# Identifying a crystal of specified mean nearest-neighbour distance among crystals that contain aluminium

This search examines 16 crystals that contain aluminium for a mean nearest-neighbour distance of 2.68 Å, with a tolerance of 0.03 Å. Each candidate is calculated individually with PBEsol, using Quantum ESPRESSO. For all candidates, the mean atomic mass is available in advance, as shown below.

| candidate | mean atomic mass (u) |
|---|---|
| Al2NiW (Heusler) | 74.1 |
| AlGaIn2N4 (Cm) | 47.8 |
| Al3GaO6 (R32) | 24.7 |
| TaAl2Co (I-4m2) | 73.5 |
| ScAlIn2N4 (R3m) | 44.7 |
| Al2GaIn2Sb5 (C2) | 96.2 |
| AlCuAg (P3m1) | 66.1 |
| AlInB4N6 (Cm) | 22.4 |
| ScAl2GaO6 (R3) | 26.5 |
| Li4Al4SiGe3 (P-43m) | 31.8 |
| ZrAlTlAs2 (P-4m2) | 94.5 |
| Al2CuAgCl8 (P-4) | 42.4 |
| AlGa5Sb6 (P31m) | 92.2 |
| Al2InN3 (P3m1) | 35.1 |
| Li2AlNiO4 (C2/m) | 20.4 |
| AlW2Mo2S8 (Imm2) | 64.8 |

In earlier results for crystals that contain aluminium, the crystals with a higher mean atomic mass mostly also have a larger mean nearest-neighbour distance. The search makes use of this.

Starting with Al2InN3, one obtains a mean nearest-neighbour distance of 1.92 Å. The value is below the target. A higher mean atomic mass is therefore sought, and AlGa5Sb6 (92.2 u) is calculated next, giving 2.64 Å. Drawing a straight line through the two most recent results, one expects the target at a mean atomic mass of roughly 95.4 u. Among those left, Al2GaIn2Sb5 (96.2 u) is nearest, and its result is 2.69 Å. This result matches the target within the tolerance, so the crystal is the one being looked for. The search required three runs.